### SnO2 (Pbcn): finding the biaxial strain in the (001) plane that gives the wanted density

The task is to find the biaxial strain in the (001) plane that brings the density of SnO2 (Pbcn) to 7.059 g/cm³, within 0.010 g/cm³. Calculations with LDA in CP2K 2026.2 answer it. We restrict the search to 0, +0.8, +1.6 and +2.4 %, since the setup allows runs at these settings only.

The first run, at 0 %, gives 7.262 g/cm³. The result so far is too high. Since stretching a crystal usually lowers its density, the search moves to +0.8 %, which gives 7.192 g/cm³. Drawing a straight line through the last two results, we expect the target at about +2.32 %. The closest setting we can use is +2.4 %, which gives 7.056 g/cm³. This lies within the tolerance, and the search closes after three runs.

For reference, the table below gives each run described so far, in the order of execution.

```
strain (%)  density (g/cm³)
0                     7.262
0.8                   7.192
2.4                   7.056
```